On the biaxial strain in the (001) plane required for a given band gap in GeSnO3 (C2/m)

Using VASP and r2SCAN+D3(BJ), a series of runs was performed on GeSnO3 (C2/m) to locate the biaxial strain in the (001) plane at which its band gap equals 0.751 eV within 0.010 eV. Only the following settings can be computed: -1.5, -0.75, 0, +0.75 and +1.5 %.

Starting at 0 %, the calculation returns 0.841 eV. The result lies too high, and one run alone does not indicate the direction of change. A second calculation at +0.75 % yields 0.886 eV. Fitting a straight line to the two most recent points suggests about -1.50 %. The closest setting that can be used is -1.5 %, where the result is 0.750 eV. This agrees with the target of 0.751 eV within the tolerance, and the search ends after three runs.